The biaxial strain in the (0001) plane is sought at which WMoSe2S2 (P-6m2) has a minimum direct gap of 1.63 eV, within 0.02 eV, using calculations with r2SCAN in GPAW 26.7.0. The calculations start from structures relaxed earlier with rev-vdW-DF2. No settings other than -3.6, -2.4, -1.2 and 0 % were accessible to the calculations.

A first calculation at 0 % gives 1.21 eV. The value from the first run, made at an extreme setting, lies below the target. With the search thus confined to one side, -1.2 % follows and gives 1.38 eV. The step moved toward the target without reaching it. Going further, to -2.4 %, gives 1.58 eV. Since the last step fell short in the right direction, the next run goes on to -3.6 % and gives 1.63 eV. The result meets the target of 1.63 eV within the tolerance, so the search stops here.